At which biaxial strain in the (001) plane does the in-plane stress of Sc2Ni3Ru3C2 (P-4m2) reach 5.19 GPa, within 0.70 GPa? This is answered with r2SCAN calculations in the unnamed plane-wave code. Runs are available only at -2, -1, +1 and +2 %.

Run 1 at -2 % yields -8.36 GPa.

The last result was too low. Given that more stretching needs more tensile stress, +1 % is chosen next. It yields 3.84 GPa.

Not far enough yet. Continuing in the same direction to +2 %: 7.38 GPa.

The search ends without a match. Settings +1 % and +2 % are adjacent and bracket the target of 5.19 GPa. Neither result is within tolerance. Closest: +1 %, with 3.84 GPa. A straight line between them gives about +1.4 %.

The following table lists each of the runs above in the order in which they were carried out.

```
strain (%)  in-plane stress (GPa)
-2                          -8.36
1                            3.84
2                            7.38
```